This search covers 11 crystals that contain indium. The target is a shear modulus of 36.6 GPa, with a tolerance of 1.0 GPa, and I calculate the candidates singly with PBEsol in VASP 6.6.1. Before choosing, I collected the mean nearest-neighbour distance of each candidate from earlier calculations, as shown in the following table.

| candidate | mean nearest-neighbour distance (Å) |
|---|---|
| In2BiAs (P-4m2) | 2.7317 |
| YInN2 (P-4m2) | 2.2019 |
| AlIn4As5 (I-4m2) | 2.5871 |
| InP (zinc blende) | 2.5458 |
| LiIn3As2Se2 (P-4m2) | 2.5854 |
| MgTiAlInN4 (P3m1) | 2.0010 |
| GaIn2Sb3 (I-4m2) | 2.7461 |
| SrMg2AlIn (I4mm) | 2.9162 |
| In4AsN3 (P-43m) | 2.2511 |
| In3AgSb2Te2 (P-4m2) | 2.7866 |
| ScInN2 (Pmn2_1) | 2.1043 |

Among crystals that contain indium, earlier results show that a larger mean nearest-neighbour distance mostly goes with a lower shear modulus. I let this guide which candidate to try.

The first calculation, for GaIn2Sb3, gives 22.6 GPa. The value is below the target. I therefore chose InP, with its smaller mean nearest-neighbour distance of 2.5458 Å, and got 32.4 GPa. The value is too low. So the next pick is In4AsN3, whose mean nearest-neighbour distance is smaller, at 2.2511 Å. It gives 36.5 GPa. With this result, I have found the crystal I was looking for, after three runs.